### Finding the pressure that gives TaAlGe2O6 (Fm-3m) the lattice parameter a I want

The question is at which pressure the lattice parameter a of TaAlGe2O6 (Fm-3m) reaches 7.5797 Å, within 0.0040 Å, and LDA calculations in VASP 6.6.1 are used to find it. Runs are only possible at 0, 2, 4, 6 and 8 GPa, so the answer has to come from one of those settings.

At 0 GPa, the first result is 7.6011 Å. At this point the result is too high. We know that pressure usually shortens the lattice parameters, so the search moves to 2 GPa, and that run gives 7.5775 Å.

That meets the target within the tolerance, so we can stop here. Between the runs, an interpolation puts the exact value of 7.5797 Å at roughly 1.81 GPa.